Among 12 crystals of space group P4/mmm, one with a Young's modulus of 114.77 GPa, within 8.00 GPa, is sought. Candidates are calculated one at a time with PBEsol in VASP.

For each candidate, the mean nearest-neighbour distance is known from earlier calculations:

| candidate | mean nearest-neighbour distance (Å) |
|---|---|
| AuPd2Sn | 2.829 |
| LaScAs2 | 2.896 |
| CaSnPb2 | 3.400 |
| TaMo2 | 2.738 |
| YScSb2 | 2.989 |
| MnPt | 2.678 |
| NbCu2Ir | 2.617 |
| Ni4CuAgSn2 | 2.575 |
| LaSnPb2 | 3.418 |
| Mg4GePb | 2.825 |
| AlRu2Mo | 2.622 |
| VPd | 2.651 |

For crystals of space group P4/mmm, earlier results link a larger mean nearest-neighbour distance to lower values of Young's modulus in most cases, which guides the choice of candidate. For LaSnPb2, the first candidate, the Young's modulus is 68.56 GPa. That is too low, so a crystal with a smaller mean nearest-neighbour distance comes next: CaSnPb2, with 3.400 Å. It gives 52.93 GPa. Against the rule of thumb, CaSnPb2 moved the result away from the target. The mean nearest-neighbour distance alone does not decide, and the search continues. A smaller mean nearest-neighbour distance is sought because the last value is too low. The candidate LaScAs2 (2.896 Å) is taken and gives 113.42 GPa. This crystal is the one looked for, found after three runs.